## Finding the biaxial strain in the (001) plane that gives ZnCdTeSe (Pmm2) a desired phonon-limited electron mobility at 300 K normal to the strained plane

To find out which biaxial strain in the (001) plane gives ZnCdTeSe (Pmm2) a phonon-limited electron mobility at 300 K normal to the strained plane of 862 cm²/(V s), within 1 cm²/(V s), we carry out a series of r2SCAN calculations in VASP 6.6.1. The mobility also draws on other calculations: HSE06 bands from VASP, and GGA electron–phonon couplings from Quantum ESPRESSO. Calculations are available only at the following settings: 0, +1, +2 and +3 %.

We begin at 0 % and obtain 875 cm²/(V s).

Starting at the limit of the range, the first run gave too high a value. The remaining settings all lie on one side of it. Of these, +1 % comes next. Its run gives 862 cm²/(V s).

That is close enough to the target of 862 cm²/(V s), and the search stops.